# Search over share of Zr replaced by Ti for a set density in ZrC (rock salt)

The aim is to find the share of Zr replaced by Ti at which the density of ZrC (rock salt) reaches 6.132 g/cm³, to within 0.080 g/cm³. Calculations with PBE in ABINIT 10.8.3 are used for this. The available settings are limited to 0, 25, 50, 75 and 100 %.

A first run at 0 % yields 6.564 g/cm³. The first run used a setting at one end of the available range, and its value was too high. Only settings on one side therefore remain, and the next is 50 %, which gives 5.772 g/cm³. A straight line through the last two runs reaches the target at about 27 %. The nearest available setting is 25 %, which gives 6.174 g/cm³. The result is close enough to the target, and no further runs are needed.